The task was to determine the biaxial strain in the (0001) plane that brings the density of Ta2VWN4 (P3m1) to 13.9 g/cm³ within 0.1 g/cm³. I used r2SCAN in VASP for this. Only the settings -3.6, -2.4, -1.2 and 0 % can be run, and no values in between.

At 0 %, the first calculation gave 13.4 g/cm³. It is known that stretching a crystal usually lowers its density. As the value was too low, the next run used -1.2 %, and the result was 13.7 g/cm³. A linear estimate based on the last two runs gives about -2.0 %, so I took the nearest available setting, -2.4 %. It gave 13.9 g/cm³. As this is within the tolerance, no further runs were needed. The search took three runs in total.

The runs described above are listed below in the order in which they were made.

| strain (%) | density (g/cm³) |
|---|---|
| 0 | 13.4 |
| -1.2 | 13.7 |
| -2.4 | 13.9 |